### Searching films with (100) faces for a chosen ionisation energy

To find which of 12 films with (100) faces reached an ionisation energy of 5.8 eV, within 0.1 eV, candidates were calculated singly with PBE in GPAW 26.7.0.

For each candidate, the band gap was known from previous calculations. These values are collected in the following table.

```
candidate,crystal structure,film,band gap (eV)
GeSe2(100),Fdd2,12.8 Å,1.17
Al3AsP2(100),I-4m2,3.9 Å,2.06
KClO3(100),Pnma,6.9 Å,5.56
SiGe(100),Pmma,"11.9 Å, H-capped",1.01
B3AsN2(100),Imm2,5.7 Å,2.60
Zr3Se2O4(100),–,"7 Å, Se at the surface",0.24
GaAlAs2(100),P-4m2,18.3 Å,0.95
AlIn2AsP2(100),Imm2,8.3 Å,1.45
Cd3TeSeS(100),Imm2,6.6 Å,1.21
GeTe(100),Pnma,6.0 Å,0.85
Ga2InBi3(100),I-4m2,4.6 Å,0.52
In3SbAsP(100),Imm2,6.6 Å,0.26
```

Previous calculations on films with (100) faces had shown a tendency for the ionisation energy to be higher when the band gap was larger. That tendency guided which candidate came next.

1. The calculation for In3SbAsP(100), the first candidate, gave 4.7 eV.
2. The value was too low, pointing to a larger band gap. The next candidate, B3AsN2(100) with 2.60 eV, gave 5.8 eV.

That was close enough to 5.8 eV, so this crystal was the one the search had been looking for. It took two runs.